Among 14 indium-doped crystals, which reaches a maximum gap near the Fermi level of 3.2 eV to within 0.2 eV? Calculations with the unnamed code at the r2SCAN level, one crystal at a time, decide it.

The change in volume per atom of each candidate is known from earlier calculations and listed below.

| candidate | crystal structure | defect | change in volume (%) |
|---|---|---|---|
| Cu2SiS3 | Cc | In-doped, cell of 36 atoms | 2.438 |
| Th2SiGeO8 | I-4m2 | In-doped, cell of 48 atoms | 1.776 |
| IrSnSe | P2_1/c | In-doped, cell of 36 atoms | 0.102 |
| ZnH4SeN2 | P2_1 | In-doped, cell of 32 atoms | 6.429 |
| LiTaO3 | R3c | In-doped, cell of 40 atoms | 1.648 |
| Ge2SnTe2Se | Cm | In-doped, cell of 24 atoms | -0.613 |
| GaAs | zinc blende | In-doped, cell of 54 atoms | 0.888 |
| Mg2Zn3O5 | Imm2 | In-doped, cell of 30 atoms | 2.887 |
| AlN | wurtzite | In-doped, cell of 48 atoms | 1.800 |
| Pb3TeSeS | P3m1 | In-doped, cell of 24 atoms | -0.991 |
| MgZn4O5 | R3m | In-doped, cell of 30 atoms | 2.839 |
| GeSn4Te5 | I4 | In-doped, cell of 40 atoms | -0.631 |
| Mg5Zn2O7 | C2/m | In-doped, cell of 42 atoms | 3.175 |
| TiZnO3 | R-3 | In-doped, cell of 40 atoms | 1.699 |

The choice is guided by earlier results for indium-doped crystals: where the change in volume per atom is larger, the maximum gap near the Fermi level is mostly larger.

The first candidate is In-doped Th2SiGeO8, with a maximum gap near the Fermi level of 4.8 eV. Too high. Next is In-doped IrSnSe, with the smaller change in volume per atom of 0.102 %, giving 0.5 eV. The last two results, joined by a straight line, suggest a change in volume per atom of roughly 1.153 %. The remaining candidate nearest to it, In-doped GaAs at 0.888 %, yields 0.9 eV. Too low. Next is In-doped TiZnO3, with the larger change in volume per atom of 1.699 %, giving 3.3 eV. This lies close enough to the target of 3.2 eV, which makes this crystal the answer.